## Finding the biaxial strain in the (111) plane that gives LiHgP (half-Heusler) a chosen volume per atom

Our task is to find the biaxial strain in the (111) plane at which LiHgP (half-Heusler) has a volume per atom of 19.88 Å³, within 0.04 Å³. Calculations with PBE, run in GPAW, will answer it. Only the settings 0, +1, +2 and +3 % are open to calculation, and no values in between can be tried.

At 0 %, the starting point, the result is 19.59 Å³.
So far the value is too low. Physics gives a clear hint here: stretching a crystal usually gives it more volume. Following that hint, we move to +2 % and obtain 20.15 Å³.
Drawing a straight line through the last two results, we expect the target at roughly +1.0 %. We run at +1 %, the closest available setting, and obtain 19.87 Å³.
This meets the tolerance, and no further runs are needed.